Using LDA in the unnamed code, we vary the strain along [010] under uniaxial stress for Nb2PtIrMo4 (Pm) until its density comes to 12.768 g/cm³, within 0.010 g/cm³. Runs are possible only at the following settings: -1.6, -0.8, 0, +0.8 and +1.6 %.

Our first run is at 0 %. It yields 12.878 g/cm³. Our value is too high. It is known that stretching a crystal usually lowers its density. Following that, we try +0.8 % and obtain 12.826 g/cm³. From the last two runs, a linear estimate places the target at about +1.69 %. At +1.6 %, the nearest available setting, we obtain 12.775 g/cm³. That is close enough to the target of 12.768 g/cm³, and the search stops.